## Crystals that contain nickel: selection by longitudinal speed of sound

For 11 crystals that contain nickel, the question is which one reaches a longitudinal speed of sound of 6.150 km/s within 0.100 km/s. One candidate after another is calculated with PET-OMat-S, using UPET 0.3.1.

Each candidate's mean nearest-neighbour distance, from earlier calculations, appears in the table below.

```
candidate   structure  mean nearest-neighbour distance (Å)
NiPtIr2Si4         Pm                                2.391
CoNi6PtSi8         Pm                                2.298
NiCuSn3          P3m1                                2.695
Al3Ni12Hg      P4/mmm                                2.510
Ni2Bi3          P-3m1                                2.751
In2NiPd          C2/m                                2.688
CoNiRu           I4mm                                2.510
Ni2Cu2Ir         R-3m                                2.530
NiAgRu2        P4/mmm                                2.616
Li4NiPdAs4       C2/m                                2.548
Ni2CuSn          Ama2                                2.556
```

For crystals that contain nickel, earlier results indicate that the longitudinal speed of sound is mostly lower where the mean nearest-neighbour distance is larger. This trend guides the choice. First in line is NiPtIr2Si4. Its calculated longitudinal speed of sound is 5.317 km/s. This is too low, so a crystal with a smaller mean nearest-neighbour distance comes next: CoNi6PtSi8, whose mean nearest-neighbour distance is 2.298 Å. It gives 6.148 km/s. The search concludes with CoNi6PtSi8, whose value of 6.148 km/s meets the target.